At which strain along [010] under uniaxial stress does the maximum zone-centre phonon frequency without LO shift of RuSe2 (Pnnm) reach 288.84 cm⁻¹, within 0.80 cm⁻¹? Calculations with PBEsol in VASP 6.6.1 are used to answer this. Calculations are available at -2.4, -1.6, -0.8 and 0 % and at no other settings.

The first run, at -2.4 %, gives 304.27 cm⁻¹. Too high a value from the first run, made at the end of the available range, leaves only one direction open. The next run therefore uses -0.8 % and gives 292.32 cm⁻¹. A linear estimate from the last two results puts the target near -0.33 %. The closest setting that can be used is 0 %, where the result is 288.86 cm⁻¹. The target of 288.84 cm⁻¹ is thereby met within the tolerance, after three runs in all.